### Locating the pressure at which ZnO (wurtzite) reaches a set lattice parameter a

The task is to find the pressure that puts the lattice parameter a of ZnO (wurtzite) at 3.1784 Å, with a tolerance of 0.0030 Å. We calculate with PET-OMAD-S, using UPET. The available settings are 0, 2, 4 and 8 GPa. There are no runs at any other setting.

At 0 GPa, the result is 3.2335 Å. Current value: too high. The physics says that pressure usually shortens the lattice parameters, so the next setting is 4 GPa, and it yields 3.2045 Å. Draw a straight line through the last two points: it hits the target near 7.6 GPa. We take 8 GPa, the closest setting, and get 3.1790 Å. That is within the tolerance, so the search stops here.